**Determination of the pressure that gave Re (diamond) the wanted shortest interatomic distance**

For Re (diamond), the pressure was sought at which the shortest interatomic distance equalled 2.401 Å to within 0.002 Å. All runs used PBEsol in the unnamed code. Runs were possible only at -2, -1, 0, 0.3, 0.7, 1.5, 3, 5, 7.5 and 10 GPa.

Run one was done at 0 GPa and gave 2.423 Å.

It was known that pressure usually brings the atoms closer together. As the current value was too high, the search moved to 0.7 GPa, which gave 2.419 Å.

By linear estimate from the two latest runs, the target lay near 3.85 GPa. The next run used 3 GPa and gave 2.410 Å.

A straight-line estimate through the last two results gave roughly 5.30 GPa. Rounded to the nearest available setting, 5 GPa, this yielded 2.402 Å.

That value lay within the tolerance, and the search was closed.